Which of 10 crystals of space group Pm has an effective electron mass of 0.25 mₑ, within 0.01 mₑ? The effective electron mass is calculated with PBE in the unnamed code, one candidate at a time.

For each candidate, the band gap from earlier calculations is as follows.

| candidate | band gap (eV) |
|---|---|
| KNaH2Se2 | 2.28 |
| Mg2ZnCdTe4 | 1.40 |
| ScAl2InN4 | 2.12 |
| Zn3Be2Te3SeS | 0.64 |
| Ga4In4AsP7 | 0.66 |
| Mg2ZnCdS4 | 2.19 |
| YAlGa2N4 | 1.64 |
| Mg2ZnCdSe4 | 1.49 |
| Zn8TeSe3S4 | 0.67 |
| Hf3GeSn2N8 | 1.07 |

Guide for crystals of space group Pm, from earlier results: a larger band gap mostly comes with a larger effective electron mass.

First: YAlGa2N4, with an effective electron mass of 0.22 mₑ. That is too low, so a crystal with a larger band gap is next: ScAl2InN4, at 2.12 eV. It gives 0.25 mₑ. This is the crystal the search was for, and no further candidate is checked.